At which strain along [100] under uniaxial stress does the minimum direct gap of Cu2Ag2SO (Cmm2) reach 2.24 eV, within 0.01 eV? I answer this with B3LYP calculations in VASP 6.6.1. I used structures that had already been relaxed with PBE. I can run calculations only at the following settings: -3, -2, -1 and 0 %.

Run one, at 0 %: 2.28 eV. My first run used the setting at one end of the range, and its result came out too high. That leaves only settings on one side, so I ran -2 % next, which gives 2.19 eV. The linear estimate from the last two runs is about -0.9 %. I run the closest setting, -1 %, and get 2.24 eV. The value is close enough to 2.24 eV, so I end the search after three runs.